At which biaxial strain in the plane normal to [001] does the energy above the undeformed crystal of Au (fcc) reach 1.4 meV/atom, within 0.4 meV/atom? This is answered with r2SCAN calculations in the unnamed code. The available settings are limited to -3, -2.5, -2, -1.5, -1 and -0.5 %.

The search begins at -1 %, with a result of 0.5 meV/atom. The result so far is too low, and the energy rises as the crystal is deformed further. This points to -1.5 %, which gives 1.4 meV/atom. This meets the target of 1.4 meV/atom within tolerance, so no further runs are needed.